# The strain along [001] under uniaxial stress at which GeSnO4 (Cmmm) attains a given uniaxial stress

The strain along [001] under uniaxial stress is sought at which GeSnO4 (Cmmm) has a uniaxial stress of 5.33 GPa, within 1.00 GPa, using calculations with PET-MAD-S 1.6 in UPET. Calculations are available only at -3, -1.5, +1.5 and +3 %.

The search starts at -3 %, which gives -11.54 GPa. The value so far is too low. Since more stretching needs more tensile stress, the next setting is +1.5 %, which gives 5.03 GPa. This is close enough to the target, and two runs suffice.